Here the goal is a density of 8.28 g/cm³ for Ni3Si (Cu3Au type), within 0.02 g/cm³, and the setting to vary is biaxial strain in the (110) plane. All runs use LDA in VASP. As for the grid, it covers -2, -1, 0, +1 and +2 % and nothing in between, since no other settings could be run.

A first run at 0 % yields 8.38 g/cm³. Here the physics helps: stretching a crystal usually lowers its density. With the current value too high, the search moves to +2 %, giving 8.16 g/cm³. Drawing a straight line through the last two points puts the target near +0.9 %. At +1 %, the closest setting available, the result is 8.27 g/cm³. That is within tolerance of the target, so the search stops here.